Consider ZnTl2GeSe4 (I-42m). Calculations with PBEsol in VASP 6.6.1 are used to find the biaxial strain in the (001) plane at which its band gap equals 0.315 eV, to within 0.008 eV. We are restricted to the settings -2, -1, 0, +1 and +2 %, and no other runs can be performed.

A first calculation at 0 % yields 0.235 eV.

That lies too low, but with only one result we cannot yet tell which way to move. A second run at +2 % gives 0.311 eV. This falls within the tolerance, and with it the search ends after two runs in all.